Calculations with PET-MAD-S 1.6 in UPET 0.3.1 locate the share of Sn replaced by Al that brings the lattice parameter c of Sn (I4_1/amd) to 3.173 Å, within 0.003 Å. Results are available solely for 0, 3.12, 6.25 and 12.5 %.

Run one, at 12.5 %, gives 3.141 Å. A value below the target at the outermost setting leaves settings on one side only. The next, 6.25 %, yields 3.173 Å. The target of 3.173 Å is thus met within the tolerance.